## Setting the electron affinity of Ag3AsS4 (Pmn2_1) through the thickness of a film with (100) faces

Calculations with MS0 in VASP are used to find the thickness of a film with (100) faces that brings the electron affinity of Ag3AsS4 (Pmn2_1) to 4.28 eV, within 0.04 eV. The crystal structures were relaxed with HSE06 beforehand. Calculations are available only at the following settings: 3.9, 7.7, 11.6 and 15.5 Å.

The run at 7.7 Å comes first and gives 4.01 eV.
The result lies below the target, and one run cannot show which way to move. The run at 15.5 Å gives 4.41 eV.
Between 7.7 Å and 15.5 Å the target is crossed, so 11.6 Å is tried next, with a result of 4.28 eV.
This is within the tolerance, which ends the search after three runs.